Calculations with PET-OMAD-S in UPET 0.3.1 determine which pressure brings the lattice parameter b of Si3SnO8 (C2/m) to 5.642 Å, within 0.002 Å. For this search, runs are limited to 0, 3, 6 and 9 GPa.

Starting point: 0 GPa, with a result of 5.678 Å. With the result too high, the search turns to the side indicated by physics: pressure usually shortens the lattice parameters. Accordingly, 6 GPa is run next and returns 5.653 Å. By a linear estimate through the last two points, the target lies at about 8.6 GPa. The next run uses 9 GPa and yields 5.641 Å. The result matches 5.642 Å within the tolerance. The search ends here.